Here we search for the strain along [0001] under uniaxial stress that gives Si2GeN4 (R3m) a mean nearest-neighbour distance of 1.894 Å, to within 0.001 Å. The calculations are done with GFN1-xTB, using tblite 0.8.0. Only the following settings are open to us for calculations: -3, -1.5, 0, +1.5 and +3 %. Any answer must come from one of these.

The search starts at 0 %, where the result is 1.883 Å.

The value so far is too low. We know that stretching a crystal usually moves its atoms apart, so the next setting should lie on the side this points to. We try +3 %, which gives 1.894 Å. We have reached 1.894 Å within the tolerance, and the search ends here.